For Li2O (antifluorite), I searched for the pressure that gives a shear modulus of 72.5 GPa within 0.8 GPa, using PBEsol in VASP 6.6.1. The setting can only take the values 0, 2.5, 5 and 10 GPa.

Starting at 10 GPa gives 87.9 GPa. Result of the first run is too high, and it was taken at the outermost setting. The search therefore continues on the only side left, with 5 GPa, giving 81.0 GPa. A straight line through the last two runs hits the target at about -1.2 GPa. The nearest available setting is 0 GPa, which gives 72.5 GPa. That is close enough to 72.5 GPa to be within the tolerance, so no further runs are needed.